**How the biaxial strain in the (0001) plane sets the mean nearest-neighbour distance of Ti5V2C2N5 (R3m)**

Using VASP with PBE, we search for the biaxial strain in the (0001) plane at which the mean nearest-neighbour distance of Ti5V2C2N5 (R3m) comes to 2.1262 Å within 0.0030 Å. Runs are only possible at the following settings: -3, -1.5, 0, +1.5 and +3 %.

A first calculation at 0 % yields 2.1043 Å. It is well established that stretching a crystal usually moves its atoms apart. With the current value too low, the sensible next choice is +3 %, and it yields 2.1322 Å. Since the results at 0 % and +3 % bracket the target, the next run is at +1.5 %, in between. It yields 2.1179 Å. The target of 2.1262 Å falls in the gap between two neighbouring settings, +1.5 % and +3 %. Since neither result is within the tolerance, there is no setting to report. The best available is +3 %, which gives 2.1322 Å, and a linear estimate between the two places the target at about +2.4 %.